A search of crystals of space group R3m for a given Fermi velocity

Out of 12 crystals of space group R3m, I looked for one with a Fermi velocity of 2.55 ×10⁵ m/s, within 0.10 ×10⁵ m/s. Each candidate was calculated in turn using LDA in GPAW 26.7.0. Prior to the calculations reported here, each structure was relaxed with rev-vdW-DF2.

The mean atomic mass of each candidate is already known and is listed in the table below.

| candidate | mean atomic mass (u) |
|---|---|
| CrCuIN | 64 |
| SiPbSb2 | 120 |
| ReTe2 | 147 |
| GaAuO2 | 75 |
| WC | 98 |
| NbC | 52 |
| VGe2Bi | 101 |
| HgTe2C | 117 |
| PdPtTeS | 115 |
| AgInTe2 | 119 |
| VGe2Sb | 79 |
| ZrPbSeC | 97 |

Among crystals of space group R3m, previous results show that the Fermi velocity is mostly higher where the mean atomic mass is higher, so the choice was guided by the mean atomic mass. For the first candidate, HgTe2C, the Fermi velocity is 4.53 ×10⁵ m/s. The value is above the target, so the next candidate has a lower mean atomic mass. This is VGe2Sb (79 u), which gives 2.38 ×10⁵ m/s. The result falls short of the target, so ZrPbSeC was chosen for its higher mean atomic mass (97 u). It gives 2.56 ×10⁵ m/s. Since this is within the tolerance, the search ended here with the crystal that was being looked for, having needed three runs.